# Finding the biaxial strain in the (001) plane that gives BaTiO3 (Amm2) a chosen minimum direct gap

For BaTiO3 (Amm2), we search for the biaxial strain in the (001) plane that brings the minimum direct gap to 2.38 eV, allowing a deviation of 0.01 eV. All runs use PBEsol in FLEUR MaX-R8.1. Only the following settings are available for runs: -2.4, -1.6, -0.8 and 0 %.

At 0 %, the starting point, the result is 2.49 eV.

The result at the extreme setting exceeds the target, which leaves settings on a single side. Of these, −0.8 % is the next to run, and it returns 2.43 eV.

From a straight line through the last two points we estimate −1.47 %. The closest setting available is −1.6 %, giving 2.38 eV.

The value falls within the tolerance, so no further runs are needed. In all, the search took three runs.